The target is an electron affinity of 4.7 eV for HgS (zinc blende), within 0.1 eV. We calculate with WC in SIESTA to locate the thickness of a film with (110) faces that gives it. We take the crystal structures as relaxed with PBEsol and do not relax them again. Runs are available at 6.3, 8.4, 10.4 and 12.5 Å and at no other setting.

We start at 8.4 Å and obtain 4.4 eV. The result is too low. One point does not fix the direction, so we test 6.3 Å, which yields 4.1 eV. Since the result moves away from the target, we turn to the other side and run at 12.5 Å, which gives 4.7 eV. That meets the target of 4.7 eV within the tolerance, and the search stops after three runs.

We collect all runs in the following table, in the order in which they are made.

```
thickness (Å)  electron affinity (eV)
8.4                               4.4
6.3                               4.1
12.5                              4.7
```